Finding a suitable electron affinity among films that contain oxygen

Among 11 films that contain oxygen, the aim was to find one with an electron affinity of 1.35 eV, within 0.10 eV. Each candidate was calculated separately with TASK in VASP. Before these calculations, all structures had been relaxed with HSE06.

The following table gives the band gap of the candidates, which had been calculated earlier.

```
candidate,crystal structure,film,band gap (eV)
MoO2(111),fluorite,8.5 Å,0.9
ZrGeO4(101),I4_1/a,13.3 Å,4.8
MgGeO3(10-11),R-3,16.4 Å,4.5
SrGeTeO6(11-20),P312,10.2 Å,3.2
SnO2(101),rutile,10.7 Å,2.0
NbAlO4(010),P2_12_12,4.9 Å,3.8
ScTaO4(110),P2/c,11.0 Å,4.5
ScVO4(001),I4_1/a,13.2 Å,3.2
GaSiO3(11-20),P-31m,7.0 Å,4.9
In2O3(11-20),R-3c,11.0 Å,1.9
GaHO2(010),Pnma,7.4 Å,4.4
```

Earlier results showed a trend for films that contain oxygen: those with a larger band gap mostly had a smaller electron affinity. This guided which candidate was tried.

The first candidate was ScVO4(001), with a calculated electron affinity of 4.93 eV.

Because the result was too high, the search turned to a larger band gap. ZrGeO4(101), with a band gap of 4.8 eV, gave 1.41 eV.

This matched the target of 1.35 eV, and the search was stopped.